Using PBEsol in VASP, we searched for the biaxial strain in the (0001) plane at which the mean nearest-neighbour distance of ScGaN2 (R-3m) came to 2.187 Å, within 0.002 Å. Because runs were possible at -1, 0, +1 and +2 % only, the search was restricted to this set of settings.

The search began at +1 %, with a result of 2.176 Å. At this point the value was too low. From physics, stretching a crystal usually moves its atoms apart. Following this, +2 % was run next and gave 2.188 Å. This met the target of 2.187 Å within the tolerance, so the search was complete.